We look among 14 sheets that contain tin for one with an effective electron mass of 0.13 mₑ, within 0.03 mₑ. The candidates are calculated one after the other with r2SCAN+rVV10, using VASP 6.6.1. Earlier calculations give the minimum direct gap for every candidate, as set out in the following table.

```
candidate            form  minimum direct gap (eV)
PtSnSe4      single layer                    1.488
SnSeS            5 layers                    0.893
SnSe2        single layer                    1.447
Sn2SeS       single layer                    1.806
HfSnO3           2 layers                    3.665
SnS2         single layer                    2.214
SnSb2Te4     single layer                    0.786
GeSn2Se3S3   single layer                    0.879
Sn2SeS3      single layer                    1.514
GeSnSb4Te8       2 layers                    0.549
PtSnSe2S2        3 layers                    1.383
Ge5Sn3Se4S4  single layer                    1.313
NbSn2BiO6        2 layers                    2.507
MgSnP2S6         2 layers                    2.515
```

Earlier results for sheets that contain tin show that those with a larger minimum direct gap mostly have a larger effective electron mass. This guides the choice of the next candidate.

The first candidate is GeSn2Se3S3, whose effective electron mass comes out as 0.34 mₑ. As the result lies above the target, the next choice is GeSnSb4Te8, with a smaller minimum direct gap of 0.549 eV. It gives 0.09 mₑ. Assuming a straight line through the last two results gives an estimated minimum direct gap of 0.602 eV. Of the candidates still open, SnSb2Te4, with 0.786 eV, is closest. It gives 0.11 mₑ. That matches the target, 0.13 mₑ, and the search ends here.